Finding a crystal with a target change in volume per atom among copper-doped crystals that contain sulfur

Among 10 copper-doped crystals that contain sulfur, I looked for one with a change in volume per atom of -1.920 % (within 0.050 %), calculating candidates one by one with PET-OMat-S+D3(BJ) in UPET. Listed here is the distance to the site's neighbours of each candidate, as obtained in earlier calculations.

| candidate | crystal structure | defect | mean distance to neighbours (Å) |
|---|---|---|---|
| Mg3CdS4 | R3m | Cu-doped, −1.5% biaxial strain in the (111) plane, cell of 32 atoms | 2.32 |
| MgZn5Te3S3 | Pm | Cu-doped, cell of 24 atoms | 2.46 |
| MoSnS4 | P-6m2 | Cu-doped, cell of 24 atoms | 2.42 |
| Zn5CdS6 | P3m1 | Cu-doped, cell of 36 atoms | 2.30 |
| ZnHgSeS | P3m1 | Cu-doped, cell of 36 atoms | 2.37 |
| Zn3In2S6 | P3m1 | Cu-doped, cell of 33 atoms | 2.29 |
| ZnCd5Te5S | P3m1 | Cu-doped, cell of 36 atoms | 2.49 |
| MgZn3SeS3 | R3m | Cu-doped, cell of 32 atoms | 2.31 |
| MgZn2S3 | R3m | Cu-doped, cell of 24 atoms | 2.31 |
| Rb2MnS2 | Ibam | Cu-doped, cell of 30 atoms | 2.40 |

Earlier results for copper-doped crystals that contain sulfur show that those with a larger distance to the site's neighbours mostly have a smaller change in volume per atom, and this is used to guide the choice of candidates.

The calculation for Cu-doped Zn3In2S6, the first candidate, gives -0.781 %.

The value is too high. Moving to a larger distance to the site's neighbours, the next candidate was Cu-doped Rb2MnS2, with 2.40 Å, and it gave -1.374 %.

That is too high, so the next candidate should have a larger distance to the site's neighbours: Cu-doped MgZn5Te3S3, at 2.46 Å. It gave -1.419 %.

Since the result is above the target, I chose a crystal with a larger distance to the site's neighbours, namely Cu-doped ZnCd5Te5S (2.49 Å), which gave -1.913 %.

That matches the target of -1.920 %, so this crystal is the one looked for.